Among 11 crystals that contain aluminium, the goal is a mean nearest-neighbour distance of 2.076 Å, within 0.020 Å. Candidates are calculated individually with r2SCAN using the unnamed code.

For each candidate, the known mean atomic mass is given in the following table.

```
candidate      structure  mean atomic mass (u)
AlGaIn2P4          P-4m2                  56.3
Al3Ga2InAs2P4         Cm                  50.7
Sc3AlN4            Pm-3m                  27.2
Zr3Al3Ag2Pd        P-62m                  75.2
Al3GaO6               Cm                  24.7
Al3NiRhRu           P4mm                  57.3
AlGa2AsP2         C222_1                  50.5
Al6Sb2AsP3          P3m1                  47.8
Al4SbAsP2             Cm                  45.8
TiAlCN               R3m                  25.2
AlGa2In2P5            Cm                  55.1
```

Earlier results for crystals that contain aluminium suggest that a higher mean atomic mass usually goes with a larger mean nearest-neighbour distance, and we use that to guide the choice. Starting with AlGaIn2P4, the calculated mean nearest-neighbour distance is 2.426 Å. This is too high. Going to a lower mean atomic mass leads to Sc3AlN4, at 27.2 u, which gives 2.206 Å. The value is above the target. A crystal with a lower mean atomic mass is needed, so I took Al3GaO6 (mean atomic mass of 24.7 u), and it gives 1.794 Å. Since the result is too low, I moved to a crystal with a higher mean atomic mass, namely TiAlCN (25.2 u), which gives 2.067 Å. With this result the crystal counts as a match for 2.076 Å, and no further candidates need to be checked.